At which strain along [1-100] under uniaxial stress does the transverse strain of Nb4AlC3 (P6_3/mmc) reach 0.382 %, within 0.040 %? Calculations with PET-OMat-S in UPET 0.3.1 answer this. The available settings are -1.5, -0.75, +0.75 and +1.5 %, and no other values can be run.

We start at +0.75 %. The result is -0.173 %. It is known that a crystal that is stretched in one direction usually shrinks across it. Since the value so far is too low, this points the search toward -0.75 %, and that setting gives 0.194 %. From a straight line through the two latest points, the target should be near -1.52 %. At -1.5 %, the nearest possible setting, we get 0.391 %. That result is close enough to 0.382 %, and the search stops after three runs.

To close, the runs are gathered in one table, kept in the order in which they were made.

```json
[
  {"strain (%)": 0.75, "transverse strain (%)": -0.173},
  {"strain (%)": -0.75, "transverse strain (%)": 0.194},
  {"strain (%)": -1.5, "transverse strain (%)": 0.391}
]
```